Search over the biaxial strain in the (0001) plane for TaW2N3 (P-62c), target volume per atom 10.423 Å³, tolerance 0.030 Å³. Method PBEsol, program VASP. Only the following settings are open for runs: -1.2, 0, +1.2 and +2.4 %.

At 0 % the first run gives 10.233 Å³. So far the value is too low. The next run uses +1.2 %, chosen because stretching a crystal usually gives it more volume. It gives 10.405 Å³. That meets the target 10.423 Å³ within tolerance. Search stopped after two runs.